## Finding the biaxial strain in the (0001) plane that gives VWSe2S2 (P-6m2) a chosen maximum atomic spin moment

Calculations with LDA, run in PySCF, can tell us at which biaxial strain in the (0001) plane the maximum atomic spin moment of VWSe2S2 (P-6m2) comes to 0.77 μB, within a tolerance of 0.01 μB. The atomic positions and cell shapes come from an earlier relaxation with PBE+D3(BJ), a different method from the one used for the values themselves. Only the following settings can be computed: -3, -2, -1 and 0 %.

The search opens at -3 %, with a result of 0.67 μB. The first run already used a setting at one end of the available range, and its result came out too low. That leaves only settings on one side to try, so the next run uses -2 %. It gives 0.73 μB. Following a straight line through the latest two runs leads to roughly -1.3 %. At -1 %, the closest setting, the value is 0.80 μB. No available setting hits the target. The neighbouring settings -2 % and -1 % bracket 0.77 μB, yet both results miss it by more than the tolerance allows. The nearest is -1 %, which gives 0.80 μB, and a linear estimate between them places the target at roughly -1.4 %.